# Searching crystals that contain lithium for a wanted density

Our aim was to find a candidate among 11 crystals that contain lithium with a density within 0.20 g/cm³ of 6.44 g/cm³. The calculations were done one crystal at a time in VASP with PBE.

The known mean atomic mass values of the candidates are these:

```
candidate         mean atomic mass (u)
Li4PtSb (P4/mmm)                  57.4
Li3ZrN2 (P6/mmm)                  23.3
Li3Si5P (P6/mmm)                  21.4
RbLi3Rh (Pm-3m)                   41.8
Li3ZrO (P4/mmm)                   25.6
Li3SF (P6_3/mmc)                  14.4
LiS2 (fluorite)                   23.7
LiCl (Pm)                         21.2
Li2ZnO2 (P-3m1)                   22.3
CsLiIr (P4/nmm)                  110.7
LiH (WC type)                      4.0
```

For crystals that contain lithium, a higher mean atomic mass usually goes along with a higher density, based on earlier results. This helped us choose the next candidate. For Li3SF, our first candidate, we get a density of 1.99 g/cm³. That falls short of the target. Moving to a higher mean atomic mass, we tried CsLiIr at 110.7 u, which gives 6.49 g/cm³. This crystal fits the target of 6.44 g/cm³, and the search ends after two runs.